The aim is to find, among 9 crystals of space group Pm, one whose Young's modulus is 393.3 GPa to within 10.0 GPa. Each candidate is calculated in turn with MACE-MPA-0, using MACE 0.3.16.

From earlier calculations, the volume per atom is already known for every candidate:

\begin{tabular}{lr}
\hline
candidate & volume per atom (Å³) \\
\hline
AlGa2SbAs2 & 25.5 \\
Co2Pd5Pt & 14.5 \\
Zn2Al2GaInO8 & 11.1 \\
AlIn5SbAs5 & 29.6 \\
ZrHfSiGeO8 & 11.4 \\
IrRu3Si4 & 13.9 \\
Mn2Rh2Pb3Sb & 22.3 \\
MnFe3B4 & 7.8 \\
HfCoNi2Si4 & 13.2 \\
\hline
\end{tabular}

In earlier results for crystals of space group Pm, the ones whose volume per atom is larger mostly have a Young's modulus that is lower, so the volume per atom is a useful guide here.

1. To start, we calculate Zn2Al2GaInO8 and get 168.8 GPa.
2. Below the target. MnFe3B4 has a smaller volume per atom, 7.8 Å³, and gives 391.1 GPa.

So this is the one, and no further candidates need checking.